### Crystals of space group Cmm2 selected by their maximum zone-centre phonon frequency without LO shift

One by one, 13 crystals of space group Cmm2 are calculated with PET-OMAD-S in UPET, with the goal of finding a maximum zone-centre phonon frequency without LO shift of 396.8 cm⁻¹ within 20.0 cm⁻¹.

For each candidate, the table below lists the mean nearest-neighbour distance obtained in earlier calculations.

\begin{tabular}{lr}
\hline
candidate & mean nearest-neighbour distance (Å) \\
\hline
Sc2Al3In3N8 & 2.00 \\
Al2In2SbP3 & 2.47 \\
V2WMoSi8 & 2.55 \\
TiVW2O8 & 1.93 \\
GaIn3Sb2P2 & 2.54 \\
Nb2WMoSi8 & 2.62 \\
TaWMo2 & 2.71 \\
HfTiW2O8 & 1.97 \\
SiGe2PbO8 & 1.86 \\
NbSi3Ge2C2 & 2.04 \\
Si7Ge & 2.35 \\
Ta3NbWMo3 & 2.75 \\
Si5GeSn2 & 2.44 \\
\hline
\end{tabular}

Among crystals of space group Cmm2, a larger mean nearest-neighbour distance has mostly gone together with a lower maximum zone-centre phonon frequency without LO shift in earlier results, and the search makes use of this.

1. We begin with HfTiW2O8, for which the calculation gives 755.6 cm⁻¹.
2. As the value is too high, the next candidate should have a larger mean nearest-neighbour distance. For GaIn3Sb2P2, with 2.54 Å, the calculation gives 293.6 cm⁻¹.
3. From a linear estimate based on the last two results, the target should lie at a mean nearest-neighbour distance near 2.41 Å. The nearest remaining candidate, Si5GeSn2 at 2.44 Å, gives 451.0 cm⁻¹.
4. A linear estimate from the last two results suggests a mean nearest-neighbour distance near 2.47 Å. The closest remaining candidate is Al2In2SbP3, with 2.47 Å, which yields 385.0 cm⁻¹.

Since this result falls within the tolerance, this is the crystal that was sought, found after four runs.